# Finding the biaxial strain in the (0001) plane that gives Na2BiSbO6 (R3) a chosen density

Using r2SCAN in VASP 6.6.1, we look for the biaxial strain in the (0001) plane that brings the density of Na2BiSbO6 (R3) to 5.73 g/cm³, within 0.01 g/cm³. Keep in mind that the settings are fixed in advance. Only -1, -0.5, 0, +0.5 and +1 % can be used.

A first calculation at 0 % yields 5.77 g/cm³.

At this point the value is too high. It is known that stretching a crystal usually lowers its density, so the search moves to +0.5 %. The result there is 5.73 g/cm³. This meets the tolerance, and the search finishes.